At what strain along [100] under uniaxial stress does Ag12Sn3Sb (Pmm2) get a mean nearest-neighbour distance of 2.9768 Å, within 0.0030 Å? Calculations with MACE-MPA-0 in MACE answer that. As for the grid, it covers -4.5, -3, -1.5 and 0 % and nothing in between, since no other settings could be run.

At 0 %, the first calculation comes out at 2.9903 Å. The value so far is too high. Since stretching a crystal usually moves its atoms apart, the next setting to try is -3 %, which gave 2.9535 Å. Drawing a straight line through the last two points puts the target near -1.1 %. At -1.5 %, the closest setting available, the result is 2.9770 Å. That is within tolerance of the target, so the search stops here.